# How the biaxial strain in the (0001) plane sets the minimum direct gap of AlCuO2 (P6_3/mmc)

The question here is at which biaxial strain in the (0001) plane the minimum direct gap of AlCuO2 (P6_3/mmc) comes to 2.519 eV, to within 0.007 eV. Calculations with PBE in the unnamed plane-wave code are used to find it. Calculations can be run only at the settings -3.6, -2.4, -1.2 and 0 %.

Our starting point is 0 %. There the result is 2.560 eV. Too high at the first, end-of-range setting. That leaves settings on one side only. The next, −1.2 %, gives 2.532 eV. We moved in the right direction but did not go far enough. The next run is at −3.6 %, further on, and gives 2.458 eV. The target lies between the results at −3.6 % and −1.2 %, so we try −2.4 %, which lies between them. It gives 2.495 eV. Between −2.4 % and −1.2 % there is no further setting to try, and the target of 2.519 eV sits between their results without either one being close enough. We therefore report −1.2 %, whose result of 2.532 eV is the closer one. If the value changed linearly between the two, the target would be reached at about −1.6 %.